The question was which of 11 crystals of space group Cc has a minimum direct gap of 4.14 eV, within 0.10 eV. The minimum direct gap had to be calculated with HSE06 in VASP 6.6.1 for one candidate at a time. The calculations used crystal structures that had previously been relaxed with PBEsol. The mean atomic mass is already known for every candidate and is listed below:

```
candidate  mean atomic mass (u)
LiAsSe2                    60.0
Al2S3                      30.0
HfSi2N4                    41.5
ScBiO3                     60.4
Ag2GeS3                    64.1
Si5GeP8                    32.9
LiAgSe3C                   60.6
BaAsBr                     97.4
AlInO3                     38.0
BiSbSe3                   113.5
AlAgSeS                    61.5
```

For crystals of space group Cc, earlier results indicate that the minimum direct gap is mostly smaller where the mean atomic mass is higher. The choice of candidates followed this.

Starting with AlAgSeS, I obtained a minimum direct gap of 2.64 eV.

To bring the value up, the next crystal needed a lower mean atomic mass. I took Si5GeP8, with 32.9 u, and the result was 1.19 eV.

This went against the rule of thumb: with Si5GeP8, the value moved further from the target. Evidently the mean atomic mass is not the only factor, and I continued. To bring the value up, the next crystal needed a lower mean atomic mass. I took Al2S3, with 30.0 u, and the result was 4.09 eV.

That result identifies the crystal I was looking for, and no further candidates were examined.